We ask at which biaxial strain in the (110) plane the volume per atom of ThAl2Au2 (P4/nmm) reaches 20.077 Å³, within 0.030 Å³. We answer this with PET-OMat-S calculations in UPET. Calculations are available only at -1.5, -0.75, 0, +0.75 and +1.5 %.

The initial setting is 0 %. It yields 20.381 Å³. The current result is too high. It is known that stretching a crystal usually gives it more volume. This points to -1.5 %, which yields 20.095 Å³. With this result inside the tolerance, the search stops.